The target is a mean nearest-neighbour distance of 1.9411 Å for TiO2 (rutile), to within 0.0008 Å. Runs with PET-MAD-S 1.6 in UPET at different values of the shear strain between [001] and [100] are used to locate it. The calculations are restricted to the following settings: 0, +1.5, +3 and +4.5 %.

Starting at 0 %, we obtain 1.9468 Å. With the first run at the extreme setting and its value too high, there is no room to move outward. The search proceeds with +3 % and obtains 1.9355 Å.

Drawing a straight line through the two most recent points gives roughly +1.5 % for the target. The closest setting we can use is +1.5 %, and it yields 1.9407 Å. This lies within the tolerance, which completes the search.